### The band gap of crystals of space group R3: a targeted search

Among 13 crystals of space group R3, a crystal is sought whose band gap equals 4.8 eV to within 0.2 eV. Candidates are calculated one after the other with PBE in the unnamed plane-wave code.

Earlier calculations provide the formation energy for each candidate, as given in the following table.

| candidate | formation energy (eV/atom) |
|---|---|
| CoSbO3 | −0.9490 |
| Al3BiO6 | −2.3904 |
| ScAl3O6 | −3.0713 |
| TiMn2SnO6 | −1.9247 |
| Mg2HfSiO6 | −2.8507 |
| VAlNi2O6 | −1.7735 |
| Ga7Sb3As4 | −0.2495 |
| ZnSn5Se6 | −0.3459 |
| Mg2HfSnO6 | −2.5880 |
| TiMn2MoO6 | −1.9779 |
| LuSc3Al2Ga2O12 | −2.9041 |
| Ga7Sb3AsP3 | −0.2648 |
| Al3GaS6 | −0.9040 |

Earlier results for crystals of space group R3 show that those with a higher formation energy mostly have a smaller band gap. This guides the choice of candidates. The search begins with ZnSn5Se6, which gives 0.2 eV. This is too low, so a crystal with a lower formation energy is taken next: Mg2HfSiO6, whose formation energy is −2.8507 eV/atom. It gives 4.8 eV. This crystal is therefore the one sought, and the search ends.